The question here is which of 16 crystals that contain vanadium has a formation energy of -1.0824 eV/atom to within 0.1000 eV/atom. We calculate the formation energy candidate by candidate with PBEsol, using VASP 6.6.1.

The mean atomic mass of each candidate is already available, as the following table shows.

```
candidate   structure  mean atomic mass (u)
MgVO2            C2/m                    27
NbVSiN            R3m                    46
Sr2VGaO6        Fm-3m                    39
Rb2VAsP          Immm                    66
LaYV2O8         I-4m2                    38
TaVRe            Imma                   139
Nb2V2CN3         Cmmm                    43
VAgS3             R3c                    51
TiV3O8           C222                    27
TaVSiC            R3m                    68
Sr3V2Br2O5     I4/mmm                    50
VMoSe4             Pc                    77
VPF              Cmmm                    34
TaVIr2         P4/mmm                   154
V3S2              R32                    43
Hf3VO8           C2/m                    60
```

Earlier work on crystals that contain vanadium shows that their mean atomic mass and formation energy mostly rise together: a higher mean atomic mass tends to mean a higher formation energy. This informs our choice.

First in line is Rb2VAsP. Its formation energy is -0.1066 eV/atom. This is too high, so we turn to a crystal with a lower mean atomic mass: VPF, whose mean atomic mass is 34 u. It gives -1.1727 eV/atom. This is within the tolerance of the target value, so this crystal is the one we were looking for, found after two runs.